The aim of this numerical experiment is to find, among 16 crystals of space group Fm-3m, one whose density is 5.3 g/cm³ within 0.2 g/cm³. The density is calculated with PET-OMAD-S in UPET 0.3.1, one candidate at a time. Already available for every candidate is the mean atomic mass, listed in the following table.

| candidate | mean atomic mass (u) |
|---|---|
| V3Mo | 62.2 |
| Rb2TaNbO6 | 54.1 |
| Cs3YBr6 | 96.7 |
| RbKW2O6 | 58.8 |
| Rb2NaInF6 | 42.3 |
| Mg6SiTe2C | 44.1 |
| KNa3 | 27.0 |
| K2InAgCl6 | 51.4 |
| TaAlGe2O6 | 44.9 |
| K2SnCl6 | 45.5 |
| KLaTi2O6 | 37.0 |
| Cs2SnCl6 | 66.4 |
| Rb2SnCl6 | 55.8 |
| Li3Ge | 23.4 |
| Cr3W | 85.0 |
| Tl2SiF6 | 61.2 |

Earlier results for crystals of space group Fm-3m show that those with a higher mean atomic mass mostly also have a higher density, and this guides the choice of the next candidate.

The calculation for V3Mo, the first candidate, yields 7.7 g/cm³. The result is above the target, so we continue with TaAlGe2O6, a candidate with a lower mean atomic mass (44.9 u), and obtain 6.7 g/cm³. Because the last result is too high, we move to KLaTi2O6, whose mean atomic mass of 37.0 u is lower. The calculation yields 5.2 g/cm³. Since the value falls inside the tolerance, the search ends here with this crystal as the one sought.